### Target density for WMo2 (Fmmm): search over strain along [001] under uniaxial stress

This search targets a density of 13.11 g/cm³, within 0.01 g/cm³, for WMo2 (Fmmm), varying the strain along [001] under uniaxial stress. All runs use PET-OMat-S in UPET 0.3.1. Calculations are available only at the following settings: -2, -1, 0, +1 and +2 %.

The first run, at 0 %, gives 13.06 g/cm³. It is known that stretching a crystal usually lowers its density. As the value was too low, the search moved to −2 %, and the result was 13.16 g/cm³.

From a straight line through the two latest runs, the target lies at about −1.0 %. The nearest setting available is −1 %. It gives 13.11 g/cm³. This lies within the tolerance of the target value, and the search ends here.